The minimum direct gap of SiGe (zinc blende) should reach 1.33 eV, within 0.06 eV. The thickness of a hydrogen-capped film with (110) faces needed for this is found by vdW-DF-cx calculations in SIESTA. Results can be obtained for 3.9, 5.9, 7.9 and 9.8 Å, but not for intermediate or other settings.

We start at 5.9 Å and obtain 1.63 eV. Too high, and the direction is not yet known. A probe at 9.8 Å gives 1.17 eV.

Between 5.9 Å and 9.8 Å the target is crossed, so 7.9 Å comes next and yields 1.33 eV. This lies within the tolerance, and the search is complete.